The maximum zone-centre phonon frequency without LO shift of GeSnO2 (P4/nmm) should reach 492.31 cm⁻¹, within 2.00 cm⁻¹. The biaxial strain in the (001) plane needed for this is found from rev-vdW-DF2 calculations in VASP. Calculations are available only at the following settings: 0, +1.5, +3 and +4.5 %.

Starting at 0 %, the value comes out as 523.44 cm⁻¹.

A value that is too high at an extreme setting leaves one direction open. The search moves to +3 %, which gives 493.24 cm⁻¹.

This is within the tolerance, which ends the search after two runs.